We search 14 crystals of space group C2/m for a Sommerfeld coefficient of 2.40 mJ/(K²·mol of atoms), within 0.10 mJ/(K²·mol of atoms), calculating one candidate at a time with PBEsol+DMFT in w2dynamics. The calculations use crystal structures that had already been relaxed with another method, r2SCAN. The calculations assume a paramagnet at 600 K.

For reference, the table lists the quasiparticle mass enhancement of each candidate, taken from earlier calculations.

```json
[
  {"candidate": "HfNb2MoC4", "mass enhancement": 1.073},
  {"candidate": "Al4CoCu", "mass enhancement": 1.127},
  {"candidate": "CoRu5Sn6", "mass enhancement": 2.208},
  {"candidate": "Al5Ni", "mass enhancement": 1.081},
  {"candidate": "AlNi", "mass enhancement": 1.182},
  {"candidate": "FeRu5Sn6", "mass enhancement": 1.874},
  {"candidate": "Ga3WMo2O12", "mass enhancement": 1.496},
  {"candidate": "IrRu", "mass enhancement": 1.107},
  {"candidate": "FeSe4", "mass enhancement": 1.303},
  {"candidate": "CrP2", "mass enhancement": 1.157},
  {"candidate": "MoAs2", "mass enhancement": 1.080},
  {"candidate": "Ti5Se2S2", "mass enhancement": 1.259},
  {"candidate": "RuSe4", "mass enhancement": 1.072},
  {"candidate": "Ti2Co3PtIr2", "mass enhancement": 1.539}
]
```

Among crystals of space group C2/m, a larger quasiparticle mass enhancement has mostly gone together with a larger Sommerfeld coefficient in earlier results. This trend, which we apply only within crystals of space group C2/m, guides our choice.

Beginning with Ti5Se2S2, we find a Sommerfeld coefficient of 2.29 mJ/(K²·mol of atoms). As this falls short, the next choice is FeSe4, whose quasiparticle mass enhancement of 1.303 is larger, and its result is 0.44 mJ/(K²·mol of atoms). With FeSe4, the value moved away from the target instead of towards it, which shows that the quasiparticle mass enhancement is not the only factor. We continue the search. Since the result is below the target, we turn to a crystal with a larger quasiparticle mass enhancement, namely FeRu5Sn6 (1.874). It gives 2.35 mJ/(K²·mol of atoms). This is the crystal we were looking for, so the search ends here after three runs.